Which of 11 crystals of space group R3m has an elastic constant C33 of 269 GPa, within 10 GPa? To find out, we calculate the elastic constant C33 with MACE-MPA-0 in MACE 0.3.16, one candidate at a time. For each candidate, the volume per atom is known from previous calculations. These values are collected here.

| candidate | volume per atom (Å³) |
|---|---|
| ZrNbSiN | 14.84 |
| AlGa3Sb2As2 | 26.78 |
| Hf4SeS7 | 23.71 |
| Ta2NbCo9 | 12.19 |
| Ti3Co7Mo3 | 12.87 |
| B5P4N | 10.50 |
| HfGe2Sn | 28.90 |
| In2SbP | 31.20 |
| GaAsO3 | 13.35 |
| InBN2 | 10.66 |
| Co2PtRu2Si10 | 14.52 |

Among crystals of space group R3m, earlier results show that the elastic constant C33 is mostly lower when the volume per atom is larger. This guided which candidate we tried.

We start with Ta2NbCo9. Its elastic constant C33 is 385 GPa. That lies above the target, so we move to ZrNbSiN, which has a larger volume per atom of 14.84 Å³. The calculation gives 116 GPa. Drawing a straight line through the last two results, we expect the target near a volume per atom of 13.33 Å³. The closest remaining candidate is GaAsO3 (13.35 Å³), which yields 104 GPa. With GaAsO3, the value went the wrong way, contrary to what the rule of thumb suggests. Evidently the volume per atom alone does not decide the outcome. We carry on. We need to bring the value up, so the next crystal should have a smaller volume per atom. We pick Ti3Co7Mo3 (12.87 Å³) and get 264 GPa. This crystal fulfils the target of 269 GPa. It is the one we were looking for, found after four runs.